This search asks at which biaxial strain in the (0001) plane the volume per atom of InBi2SbTe6 (R3m) reaches 31.43 Å³, within 0.06 Å³. PBE+D3(BJ) calculations in VASP answer it. Runs exist only at the following settings: -2.4, -1.2, 0, +1.2 and +2.4 %.

The search begins at 0 %, which gives 32.16 Å³. The value so far is too high. Since stretching a crystal usually gives it more volume, the search moves to -2.4 %, which gives 31.46 Å³. This lies within the tolerance, so the search stops.